Finding the share of Zr replaced by Ti at which Zr3HfO8 (P-4m2) reaches a target volume per atom

We look for the share of Zr replaced by Ti that brings the volume per atom of Zr3HfO8 (P-4m2) to 10.99 Å³ (tolerance 0.07 Å³), using PBE in VASP 6.6.1. Runs are possible only at 0, 33.3, 66.7 and 100 %.

Starting at 33.3 %, the calculation returns 11.13 Å³.

This exceeds the target, but one result cannot say which way to move. A second run at 0 % gives 11.47 Å³.

The last step went the wrong way, so the next run lies on the other side, at 66.7 %. It gives 10.78 Å³.

The search ends without a match. The target of 10.99 Å³ lies between the results for 33.3 % and 66.7 %, two neighbouring settings, yet both miss by more than the tolerance. 33.3 % comes closest and gives 11.13 Å³. Linear interpolation puts the target at about 47 %.